Goal: an effective electron mass of 0.405 mₑ ± 0.050 mₑ among 11 crystals that contain phosphorus. Candidates are calculated one by one (PBE, VASP 6.6.1). Each structure was first relaxed with PBEsol. The table lists the band gap of every candidate, as known from earlier calculations.

```
candidate   structure  band gap (eV)
LiAgP2S6           C2          1.211
In6AsP5          P3m1          0.356
Al6SbAs3P2         Cm          0.844
CdPO3              R3          1.360
Al4AsP3O16        I-4          4.995
B6PN5            P31m          3.582
Al2Ga2As3P         Cm          1.072
Rb5PI2         P4/mmm          0.554
Al2AsPO8          I-4          4.664
BaCaMg4P4        P2/m          1.224
GaBP2            P3m1          0.318
```

Among crystals that contain phosphorus, a larger band gap has mostly gone with a larger effective electron mass in earlier results, and the choice follows this.

The first candidate is In6AsP5, with an effective electron mass of 0.036 mₑ. Below the target, so a larger band gap is needed: BaCaMg4P4, at 1.224 eV, gives 0.374 mₑ. So this crystal is the one sought.